This search looks among 9 films that contain tungsten for one with a surface energy of 1.4 J/m², within 0.1 J/m². Candidates are calculated one by one with PBE in SIESTA 5.4.2.

Earlier calculations give the mean nearest-neighbour distance of each candidate. The table lists these values.

```
candidate	crystal structure	film	mean nearest-neighbour distance (Å)
WN(10-10)	wurtzite	7.5 Å	1.99
BaWO4(001)	I4_1/a	9.7 Å	1.96
W3Mo2(100)	C2/m	10.6 Å	2.68
Rh3W(0001)	P6_3/mmc	10.8 Å	2.62
W2Mo(001)	I4/mmm	14.2 Å	2.70
WP(110)	I4_1md	6.8 Å	2.38
NbWO4(100)	Cmmm	14.1 Å	1.98
TaWMo(100)	Fmm2	6.3 Å	2.61
WMo(010)	Cmmm	13.5 Å	2.70
```

We choose candidates using a trend in earlier results for films that contain tungsten. In these, the surface energy is mostly higher when the mean nearest-neighbour distance is larger.

1. The first candidate is BaWO4(001). Its surface energy comes out at 0.4 J/m².
2. The result is below the target. The next choice is WP(110), with a larger mean nearest-neighbour distance of 2.38 Å. It gives 1.9 J/m².
3. Too high. A crystal with a smaller mean nearest-neighbour distance is next. WN(10-10) has 1.99 Å and gives 1.4 J/m².

The value fits the target within the tolerance. The search ends after three runs.